Take Al4C3 (R-3m). Which pressure gives it a lattice parameter c of 24.26 Å, to within 0.04 Å? We'll find out by running PBEsol in VASP. The choices are 0, 4, 8, 12 and 16 GPa. Those are the only settings we can run.

At 0 GPa, the result is 24.99 Å. That's our starting point. The last value was too high. We know pressure usually shortens the lattice parameters. That tells us the side to search. 8 GPa is next, and it gives 24.60 Å.

Put a straight line through those two points. The target sits at roughly 15.0 GPa. We run 16 GPa, the nearest setting, and get 24.27 Å. So the answer is 16 GPa, with 24.27 Å. We needed three runs to get there.